We searched among 12 crystals that contain tungsten for one with a minimum direct gap of 1.218 eV, within 0.020 eV, calculating the minimum direct gap with r2SCAN+rVV10 in VASP for one candidate at a time. The structures entering the calculations were taken from an earlier relaxation with PBE+D3(BJ).

As a guide to the search, the table below lists the mean atomic mass of each candidate, which is already known.

| candidate | mean atomic mass (u) |
|---|---|
| W4Se7S (P3m1) | 110 |
| W2SeS3 (P-6m2) | 90 |
| W3MoSe4S4 (P3m1) | 91 |
| WMoSeS3 (Pm) | 76 |
| W3MoSeS7 (P3m1) | 79 |
| WMoSe4 (P-3m1) | 99 |
| WMoS4 (Pm) | 68 |
| WMoSe4 (Pmmn) | 99 |
| WMo3Se3S5 (P3m1) | 72 |
| WTeSe (R3m) | 130 |
| Cu2WSe2S2 (Fmm2) | 76 |
| WTeSe (P-6m2) | 130 |

Since earlier results for crystals that contain tungsten show that a smaller minimum direct gap is mostly found where the mean atomic mass is higher, the search was directed accordingly.

For the first candidate, WMoS4, we obtain a minimum direct gap of 1.729 eV. This is above the target, so we turned to a crystal with a higher mean atomic mass, namely W4Se7S (110 u), which gives 1.222 eV. This candidate is accordingly the crystal in question, which brought the search to an end.